At which biaxial strain in the (0001) plane does the volume per atom of Zn2AsI (R3m) reach 27.002 Å³, within 0.060 Å³? Calculations with WC in SIESTA 5.4.2 answer this. Calculations can be done at -1, 0, +1 and +2 % and at no other setting.

Starting at +2 %, the result is 27.715 Å³. It is known that stretching a crystal usually gives it more volume. With the current value too high, the search continues at 0 %, which yields 26.960 Å³. With this value the target of 27.002 Å³ is met, and no further run is needed. By interpolation between the runs, exactly 27.002 Å³ corresponds to about +0.11 %.